The aim was to find the pressure that brings the volume per atom of NbMoN2 (P3m1) to 12.42 Å³, within 0.03 Å³. The calculations used MACE-MPA-0 in MACE. Calculations are available only at 0, 2, 4 and 8 GPa.

We started at 0 GPa and obtained 12.54 Å³.

So far the result is too high. It is known that pressure lowers the volume per atom. The search therefore moves to 2 GPa. There the value is 12.40 Å³. This meets the tolerance. In total, the search required two runs.